The task is to pick out, from 15 crystals that contain selenium, one that has a band gap of 1.360 eV within 0.070 eV. We calculate the band gap for a single candidate at a time with PBEsol, run in VASP 6.6.1.

The table below lists the formation energy of all candidates, taken from calculations done earlier.

| candidate | structure | formation energy (eV/atom) |
|---|---|---|
| Rb6Te2Se | Immm | −1.00 |
| Sc2GeSeS3 | Imm2 | −1.33 |
| MgCdSeS | Cm | −0.95 |
| ZnCu2SiSe4 | I-42m | −0.38 |
| Mg3Ag2P2Se | P4/mmm | −0.46 |
| Pt4GeSe5 | R-3m | −0.08 |
| Al2In2SeS3 | Pm | −0.64 |
| Zr2SeS | Imm2 | −1.61 |
| Ba2LaAg5Se6 | C2/m | −1.02 |
| CaPd5Se | P4/mmm | −0.42 |
| BaLi4Se2I2 | P4/mmm | −1.38 |
| NiSe | R3m | −0.34 |
| Na4SeSO8 | F222 | −1.66 |
| Mg2Cd4Te5Se | Pmm2 | −0.55 |
| TaCrSe4 | Cmmm | −0.48 |

Earlier work on crystals that contain selenium shows a trend that helps here, since a higher formation energy tends to come with a smaller band gap. Following this trend, we can pick the next candidate more sensibly. For Pt4GeSe5, the first candidate, the result is 0.000 eV. This is too low, so we next try a crystal with a lower formation energy: Al2In2SeS3, whose formation energy is −0.64 eV/atom. It gives 1.336 eV. With this result we have found the crystal we were after, and no further calculations are needed. In total, the search for 1.360 eV took two runs.